Using LDA in SIESTA, I calculate the minimum direct gap of 13 crystals that contain scandium one at a time until one reaches 0.425 eV within 0.080 eV. The geometries come from a prior relaxation carried out with PBE+D3(BJ).

The table below lists the mean atomic mass of each candidate, which is already known.

| candidate | structure | mean atomic mass (u) |
|---|---|---|
| ScAgBr4 | P2/m | 78.74 |
| ScSb3Te2Se4 | R3m | 98.13 |
| ScAl2BN4 | Amm2 | 20.72 |
| ScB5N6 | P-62m | 15.25 |
| ScAlTeSe2 | R3m | 71.50 |
| ScSb3Te3Se3 | Cm | 102.99 |
| ScB7N8 | Cm | 14.54 |
| Sc2Bi2Te3Se3 | Cm | 112.76 |
| ScAuCl4 | C2/m | 63.95 |
| ScB3N4 | Imm2 | 16.68 |
| Sc2O3 | Fdd2 | 27.58 |
| ScInTeSe2 | R3m | 89.06 |
| Sc2BiSbTe2Se4 | Cm | 99.17 |

Earlier results for crystals that contain scandium show that those with a higher mean atomic mass mostly have a smaller value of minimum direct gap. I use this to choose the next candidate.

My first run is for ScInTeSe2, and the result is 1.225 eV. That is too high, so I take a crystal with a higher mean atomic mass next: Sc2Bi2Te3Se3, whose mean atomic mass is 112.76 u. It gives 0.366 eV. With this crystal the search is complete after two runs.